**Crystals that contain thallium: screening by formation energy**

The aim is to identify, among 14 crystals that contain thallium, a crystal with a formation energy within 0.10 eV/atom of −2.85 eV/atom. The formation energy is obtained with PBE+U in VASP for a single candidate at a time.

Known in advance for all candidates is the mean atomic mass, as listed here:

```
candidate            mean atomic mass (u)
Tl4CoF7 (I-4m2)                     84.12
Tl2NiC2O6 (R-3)                     53.41
Li3Cr2TlF12 (P-3)                   30.95
CaGd2Tl2Cu13 (R-3m)                 88.30
Ba2MnTl2O6 (I4/mmm)                 75.85
TlCoAsO4 (C2/c)                     57.46
Sr3MnTlO6 (C2/c)                    56.20
KTlCoO2 (C2/c)                      66.88
Na11Mn2Tl3O9 (P3)                   44.80
NbTlFeO4 (P4_322)                   59.59
Na2MnTl3F9 (Pmc2_1)                 59.00
VTlAg2O4 (Pmn2_1)                   66.88
K2V3TlF12 (R-3m)                    36.85
Eu4MgTl (Fmmm)                     139.42
```

Within crystals that contain thallium, earlier calculations show that a higher formation energy mostly accompanies a higher mean atomic mass. Candidates are chosen with this in mind. The first candidate is TlCoAsO4, for which the formation energy comes out as −1.50 eV/atom. As the result exceeds the target, the next candidate should have a lower mean atomic mass. Li3Cr2TlF12, with 30.95 u, gives −2.90 eV/atom. This value agrees with the target of −2.85 eV/atom within the tolerance, so this crystal is the one sought.